The question is which of 10 crystals of three elements has a minimum direct gap within 0.200 eV of 2.914 eV. Calculations with mBJ in VASP are made for one candidate after another. Before these calculations, all structures were relaxed with r2SCAN.

The mean atomic mass of each candidate is already known and listed below.

```
candidate,mean atomic mass (u)
Zr3GeO8 (Pmmm),39.52
Sr2Cl2O (Cmmm),52.43
TiSn3S8 (R-3m),55.04
Pb2SeS (R-3m),131.36
Al2TeSe4 (I4/m),71.06
Zn5Te4Se (Cm),91.63
GaIn3Se4 (I-42m),91.26
Zn5HgSe6 (Pm),83.44
LiTaN2 (R-3m),53.98
LaAlO3 (R3m),42.78
```

Earlier results for crystals of three elements point to a relation between mean atomic mass and minimum direct gap. A higher mean atomic mass mostly comes with a smaller minimum direct gap. The search is guided by this relation. The first candidate, GaIn3Se4, gives 0.375 eV. A result that is too low calls for a lower mean atomic mass. The candidate Zr3GeO8 has 39.52 u. It yields 2.805 eV. This crystal is therefore the one that was sought.